# Target lattice parameter b of BiSI (Pnma): search over share of S replaced by Se

Sought: the share of S replaced by Se that gives BiSI (Pnma) a lattice parameter b of 4.2461 Å, within 0.0030 Å. All runs were made with PET-MAD-S 1.6 in UPET. No settings other than 0, 25, 50, 75 and 100 % were considered in the calculations.

At 100 %, the first run yields 4.2610 Å. The extreme setting used first gave too high a value. Consequently, only the settings on one side were left to be tried, and the run with 75 % followed, yielding 4.2441 Å. This value lies within the tolerance, so the search was concluded after two runs.